Among 10 crystals of space group P-4m2, I look for one with a Debye temperature of 341.63 K, within 5.00 K, calculating one candidate at a time with SevenNet-0 in SevenNet 0.13.0.

Earlier calculations give the mean nearest-neighbour distance for each candidate, listed below.

| candidate | mean nearest-neighbour distance (Å) |
|---|---|
| In2SbAs | 2.75 |
| TaCo3Ru3Mo | 2.64 |
| La2FeMoSi2 | 2.66 |
| AlInP2 | 2.44 |
| Ga2SbAs | 2.56 |
| NbCo3Rh3W | 2.63 |
| B2SbAs | 2.15 |
| Mg2SeS | 2.51 |
| MgCdO2 | 2.07 |
| Al2SbAs | 2.55 |

I let earlier results for crystals of space group P-4m2 guide the choice. In those, the Debye temperature is mostly lower where the mean nearest-neighbour distance is larger. My first calculation is for Mg2SeS and gives 302.31 K. The result falls short, so a crystal with a smaller mean nearest-neighbour distance comes next. For AlInP2 (2.44 Å) I get 340.74 K. That is within the tolerance, so this is the crystal the search was for.